The question for ZnCdSeS (Pmm2) is at which strain along [010] under uniaxial stress its band gap reaches 1.47 eV, within 0.01 eV. We are answering it with r2SCAN calculations in VASP. The crystal structures were relaxed beforehand with PBEsol. Runs are only possible at 0, +1.2, +2.4 and +3.6 %.

First up is the run at 0 %, which gives 1.52 eV. A value that is too high from the very end of the range narrows things down to one side. Our next run therefore used +1.2 %, and it returned 1.49 eV. From the last two points, a straight line hits the target at roughly +2.0 %. The closest setting on offer is +2.4 %, with a result of 1.46 eV. We are now within the tolerance of the target, so no further runs are needed. In total the search took three runs.

For reference, the full set of runs follows in the order they were carried out.

| strain (%) | band gap (eV) |
|---|---|
| 0 | 1.52 |
| 1.2 | 1.49 |
| 2.4 | 1.46 |